Calculations with LDA, performed in CP2K, are used to determine the strain along [1-100] under uniaxial stress at which Bi3Te2Se (P3m1) attains a mean nearest-neighbour distance of 2.996 Å, to within 0.002 Å. The set of settings at which calculations were possible is limited to -4.5, -3, -1.5 and 0 %.

A first run is made at -1.5 %, giving 3.017 Å. The value obtained so far is too high. Since stretching a crystal usually moves its atoms apart, the next run uses -4.5 %, which gives 2.997 Å. With this result inside the tolerance, the search is complete after two runs.